Matching a desired minimum direct gap within a set of crystals of four elements

This section shows how to search a set of 8 crystals of four elements for a minimum direct gap of 0.938 eV, within 0.040 eV. The minimum direct gap of each candidate is calculated in turn with PBE in ABINIT. Before these calculations were made, the structures were relaxed with LDA.

Before we begin, we collect the known values of mean atomic mass for all candidates in a table.

```
candidate  structure  mean atomic mass (u)
Sr2NbAlO6     P4/mmm                  39.1
Sr2MgWO6        I4/m                  47.9
CsPbIBr2      P4/mmm                 125.4
CsPbBr2Cl     P4/mmm                 107.1
HgPbTeSe        P3m1                 153.6
RbKSn2O3        R-3m                  58.6
SnPbTeSe        P3m1                 133.1
Ga3SbAsP        Imm2                  72.8
```

For crystals of four elements, earlier results suggest a simple rule: where the mean atomic mass is higher, the minimum direct gap is mostly smaller. We let this rule guide the search. A first calculation is made for Sr2NbAlO6. The result is 1.176 eV. We are above the target, so we look for a higher mean atomic mass. The choice falls on Sr2MgWO6, with 47.9 u, which gives 3.144 eV. The result for Sr2MgWO6 has moved away from the target, contrary to the rule of thumb. This shows that the mean atomic mass is not the only factor that matters. Since the value is too high, the next candidate should have a higher mean atomic mass. We take HgPbTeSe (153.6 u) and find 0.450 eV. If we draw a straight line through the last two results, we expect the target near a mean atomic mass of 134.5 u. The closest remaining crystal is SnPbTeSe (133.1 u), which yields 0.933 eV. This crystal therefore meets the target of 0.938 eV, and the search is complete. It took four runs.